Among 10 films that contain germanium, which one has a work function of 3.724 eV, within 0.060 eV? PBEsol calculations in VASP are run for one candidate at a time. Mean nearest-neighbour distance for each candidate, from earlier calculations:

| candidate | crystal structure | film | mean nearest-neighbour distance (Å) |
|---|---|---|---|
| PtGe2(100) | Pnnm | 5.8 Å | 2.4258 |
| LiGe(001) | I4_1/amd | 5.7 Å | 2.7285 |
| BaIn2SiGe(100) | I4mm | 9.2 Å | 2.8394 |
| SnGeSiC(11-20) | P3m1 | 5.6 Å | 2.0455 |
| TiSiGe(100) | C2/m | 20.6 Å | 2.5249 |
| Pt2Ge(10-10) | P-62m | 11.8 Å | 2.4756 |
| Cu2GeSe3(100) | Imm2 | 6.0 Å | 2.3472 |
| TiPt4Si2Ge(100) | – | 10 Å, Ti at the surface | 2.4464 |
| NiGe(001) | Pnma | 5.7 Å | 2.3180 |
| Sc3Ta3AlGa3Ge2(110) | – | 7 Å, Ge at the surface | 2.7087 |

For films that contain germanium, earlier results indicate that the work function is mostly smaller where the mean nearest-neighbour distance is larger. The search uses this to decide which candidate to try.

Run 1 is Sc3Ta3AlGa3Ge2(110). Its work function comes out as 4.012 eV. Too high. Next is a crystal with a larger mean nearest-neighbour distance, BaIn2SiGe(100) at 2.8394 Å. Result: 3.704 eV. This is the one that was looked for, with the target of 3.724 eV met.